### Screening arsenic-doped crystals for a target substitution energy

Which of 10 arsenic-doped crystals has a substitution energy of 3.56 eV, within 0.10 eV? The substitution energy is calculated with r2SCAN+rVV10 in the unnamed plane-wave code, one candidate at a time. Listed below is the change in volume per atom for each candidate, taken from earlier calculations.

\begin{tabular}{lrrr}
\hline
candidate & crystal structure & defect & change in volume (\%) \\
\hline
CoSi2 & fluorite & As-doped, cell of 24 atoms & 4.182 \\
Si5Sn & P3m1 & As-doped, cell of 24 atoms & 0.392 \\
Ag2HgGeTe3S & Cm & As-doped, cell of 32 atoms & 0.590 \\
ZnAlNO & Pmc2\_1 & As-doped, cell of 32 atoms & 4.982 \\
GaN & zinc blende & As-doped, cell of 54 atoms & 2.943 \\
In4CuAg3Te8 & P-4 & As-doped, cell of 32 atoms & -1.636 \\
HgCN2 & P2\_1/c & As-doped, cell of 32 atoms & 1.862 \\
Co & hcp & As-doped, cell of 36 atoms & 1.148 \\
ZnCN2 & I-42d & As-doped, cell of 32 atoms & 5.349 \\
WMoS4 & P-6m2 & As-doped, cell of 24 atoms & -0.186 \\
\hline
\end{tabular}

Earlier results for arsenic-doped crystals show that those with a larger change in volume per atom mostly have a higher substitution energy. This guides the choice.

1. The first candidate is As-doped ZnAlNO, and its substitution energy comes out as 7.57 eV.
2. With the value too high, As-doped Ag2HgGeTe3S is tried next for its smaller change in volume per atom of 0.590 %. Result: 1.23 eV.
3. Drawing a straight line through the last two points suggests a change in volume per atom of roughly 2.204 %, so As-doped HgCN2 (1.862 %) is next. It gives 2.80 eV.
4. Linear estimate: a change in volume per atom near 2.478 %. The closest remaining candidate is As-doped GaN at 2.943 %, which yields 3.60 eV.

This crystal is the one sought, matching 3.56 eV. The search ends after four runs.